# Searching crystals of 5 elements for a wanted effective electron mass

Sought is a crystal among 15 crystals of 5 elements whose effective electron mass lies within 0.020 mₑ of 0.642 mₑ. Calculations use r2SCAN in VASP, one candidate after another. Known band gaps of the candidates, from earlier calculations, are listed below.

\begin{tabular}{lrr}
\hline
candidate & structure & band gap (eV) \\
\hline
LaLuYAlO6 & R3 & 4.6 \\
Mg2GaAgSe2S2 & Pmn2\_1 & 2.4 \\
Sc3Al3In5BN12 & P31m & 1.4 \\
BaSrHfSnO6 & P4/mmm & 2.6 \\
K3TaNb2B2O12 & Amm2 & 2.7 \\
ZrSi4Sn3S2O14 & Pm & 1.9 \\
ZrHfSnPb3O9 & Pm & 3.2 \\
YSc4Al4GaN10 & C2 & 1.4 \\
Cs2InAgClF5 & I4mm & 2.5 \\
MgCuAgSiSe4 & I-4 & 1.1 \\
YScTaNbO8 & P2 & 4.2 \\
MgZn2CdSi2O8 & C2/m & 3.0 \\
Mg2ZnCd2HgO6 & Cm & 0.6 \\
AlGaIn2AsP3 & Amm2 & 1.2 \\
LaAg2BiSe2O2 & P4mm & 0.7 \\
\hline
\end{tabular}

Among crystals of 5 elements, a larger band gap has mostly gone with a larger effective electron mass in earlier results, so the search uses this as a guide.

The first candidate is ZrSi4Sn3S2O14, with an effective electron mass of 0.414 mₑ.

That is too low, so a crystal with a larger band gap comes next: Mg2GaAgSe2S2, with a band gap of 2.4 eV. It gives 0.207 mₑ.

Against the rule of thumb, Mg2GaAgSe2S2 moved the value away from the target. The band gap alone does not decide, and the search goes on. Since the value is too low, the search moves to a larger band gap. The choice is MgZn2CdSi2O8 (3.0 eV), which gives 0.330 mₑ.

By a linear estimate from the last two results, the target lies at a band gap near 4.5 eV. Closest among the rest is LaLuYAlO6, at 4.6 eV, which gives 0.633 mₑ.

Since this result meets the target within the tolerance, this crystal is the answer.